# Finding the thickness of a film with (110) faces that gives ZnO (zinc blende) the wanted electron affinity

At what thickness of a film with (110) faces does the electron affinity of ZnO (zinc blende) come to 4.558 eV (within 0.010 eV)? To find out, we ran r2SCAN calculations in VASP 6.6.1. Only a fixed set of settings is available for runs, namely 6.4, 8, 9.7 and 11.3 Å.

At 11.3 Å, the first calculation gives 4.634 eV. With the first run at one end of the range and its value too high, the remaining choices all lie on one side. Running 9.7 Å gives 4.563 eV. The target of 4.558 eV is met within the tolerance, and the search ends here.